Matching a prescribed minimum optical phonon frequency within a set of crystals of space group P4_2/mmc

Using VASP 6.6.1 with PBE, I determine which of 9 crystals of space group P4_2/mmc has a minimum optical phonon frequency of 142 cm⁻¹, to within 3 cm⁻¹, by calculating one candidate after another.

Earlier calculations give the following volume per atom for the candidates.

```
candidate  volume per atom (Å³)
PtS                        19.0
TiH                        10.0
CuO                        11.2
NiS                        16.0
CuS                        18.4
PdO                        12.9
PdS                        19.3
NiCu2O3                    10.8
ZrH                        13.1
```

Guide for the search: among crystals of space group P4_2/mmc, earlier results show that a larger volume per atom mostly comes with a lower minimum optical phonon frequency.

The first candidate is TiH, which gives 193 cm⁻¹.

The last value is too high. I continue with ZrH, whose volume per atom of 13.1 Å³ is larger, and get 142 cm⁻¹.

That matches the target of 142 cm⁻¹ within the tolerance, and I stop after two runs.